### A target shear modulus among crystals of space group R3c

The search covers 13 crystals of space group R3c. Target: a shear modulus of 19.27 GPa, within 3.00 GPa. Each candidate is calculated in turn, with PBE in VASP. The formation energy of every candidate is known from earlier calculations. It is listed below.

```
candidate  formation energy (eV/atom)
TaAgS3                        -0.5367
LuYO3                         -3.6169
AlInO3                        -2.2349
NiBiO3                        -0.9633
MgTiO3                        -2.9625
ZnSiSe3                       -0.2437
YGaO3                         -2.6717
ScInO3                        -2.5194
RuBiO3                        -0.9291
NaNbO3                        -2.5480
CrFeO3                        -1.6332
ScAlO3                        -3.2342
LuGaO3                        -2.6225
```

Earlier results for crystals of space group R3c show a trend. Those with a higher formation energy mostly have a lower shear modulus. This guides the choice. The search starts with NaNbO3. The result is 43.61 GPa. The result is too high. Next is CrFeO3, with a higher formation energy (-1.6332 eV/atom). It gives 89.82 GPa. CrFeO3 breaks the rule of thumb. Its result lies further from the target. So the formation energy is not all that counts. Since the value is too high, we move to a higher formation energy. The candidate is ZnSiSe3 (-0.2437 eV/atom), which gives 8.84 GPa. By a linear estimate, the target lies near a formation energy of -0.4227 eV/atom. The next candidate is TaAgS3 (-0.5367 eV/atom), the closest left. It gives 17.87 GPa. This is the crystal that was looked for. The search took four runs.